### Tuning the mean nearest-neighbour distance of Sn2Sb2Te5 (R3m): a search over biaxial strain in the (0001) plane

The aim is to find the biaxial strain in the (0001) plane at which the mean nearest-neighbour distance of Sn2Sb2Te5 (R3m) reaches 3.0127 Å, to within 0.0020 Å. This is determined from calculations with LDA in CP2K. Calculations are available only at -1, 0, +1 and +2 %.

The first run, at 0 %, gives 2.9923 Å.

At this stage the result is too low. It is known that stretching a crystal usually moves its atoms apart, so the search moved to +1 %, which gave 3.0025 Å.

A straight line through the last two runs reaches the target at about +2.0 %. The nearest available setting is +2 %, which gives 3.0131 Å.

This meets the target within the tolerance, so the search is complete after three runs.